Calculations with PBEsol in the unnamed code were run one candidate at a time to find which of 8 iridium vacancies in crystals that contain silicon gives a defect formation energy of 5.46 eV within 0.07 eV. From earlier calculations, the maximum shift of a host atom was available for every candidate:

```
candidate	crystal structure	defect	max. shift of a host atom (Å)
ThIr2Si2	P4/nmm	Ir vacancy (4-fold site), cell of 29 atoms	0.09
AgIrSi2	Pmn2_1	Ir vacancy, cell of 31 atoms	0.32
Sc4Ir7Si6	Im-3m	Ir vacancy (6-fold site), cell of 33 atoms	0.06
Zr2PtIr3Si4	P-4m2	Ir vacancy (5-fold site), cell of 39 atoms	0.28
Pd2PtIrSi4	Pm	Ir vacancy, cell of 31 atoms	0.18
Ti2PdIrSi4	Pm	Ir vacancy, cell of 31 atoms	0.91
La2CuIr4Si3	P-4m2	Ir vacancy (site 2 of 3), cell of 29 atoms	0.13
LaIrSi3	I4mm	Ir vacancy, cell of 44 atoms	0.12
```

For iridium vacancies in crystals that contain silicon, earlier results indicated that the defect formation energy was mostly lower where the maximum shift of a host atom was larger. The search made use of this.

The initial candidate, the Ir vacancy in La2CuIr4Si3, yielded a defect formation energy of 2.61 eV. Since the value fell short of the target, the Ir vacancy in Sc4Ir7Si6 was chosen for its smaller maximum shift of a host atom of 0.06 Å. The result was 5.50 eV. The result met the target of 5.46 eV within the tolerance, so this was the crystal being sought.